Finding the thickness of a film with (11-20) faces that gives CuPt (R-3m) a chosen mean nearest-neighbour distance

The thickness of a film with (11-20) faces is varied until the mean nearest-neighbour distance of CuPt (R-3m), calculated with PET-MAD-S 1.6 in UPET, lies within 0.0010 Å of 2.5744 Å. Calculations are available only at 5.5, 6.8, 8.2 and 9.6 Å.

Starting at 9.6 Å, the value is 2.5794 Å.

At the first setting, which lies at one end of those available, the value is too high. It follows that the next candidate is 8.2 Å. This run gives 2.5747 Å. The result is within the tolerance, and no further run is needed.